Target: a formation energy of -1.46 eV/atom within 0.06 eV/atom, among 9 crystals of three elements. Each candidate was calculated individually with SevenNet-0 using SevenNet. The candidates and their mean nearest-neighbour distances, as obtained in earlier calculations, are as follows.

```
candidate,mean nearest-neighbour distance (Å)
Hf4Ta2In5 (C2/c),2.926
Zr2VW3 (Cmmm),2.668
HfTiC (R3m),2.178
Co2RhIr (R-3m),2.573
LaNi2Si2 (I4/mmm),2.513
Pt6SiGe2 (P-6),2.499
HfPtS4 (P-4m2),2.453
HfSi3O8 (R3m),1.645
SrSbBr (Fmmm),3.004
```

Among crystals of three elements, a larger mean nearest-neighbour distance has mostly gone with a higher formation energy in earlier results, and the selection was made accordingly.

For Hf4Ta2In5, the first candidate, the calculated formation energy is -0.05 eV/atom. Too high. Moving to a smaller mean nearest-neighbour distance, the next candidate is HfTiC (2.178 Å), which yields -0.67 eV/atom. Since the value exceeds the target, HfSi3O8 was taken next because of its smaller mean nearest-neighbour distance of 1.645 Å. The result is -2.93 eV/atom. The search ended without a match. From the results obtained and the selection rule, the target crystal is expected to have a mean nearest-neighbour distance between 1.645 Å and 2.178 Å, but none of the untried candidates falls in this interval. The closest value was obtained for HfTiC, at -0.67 eV/atom.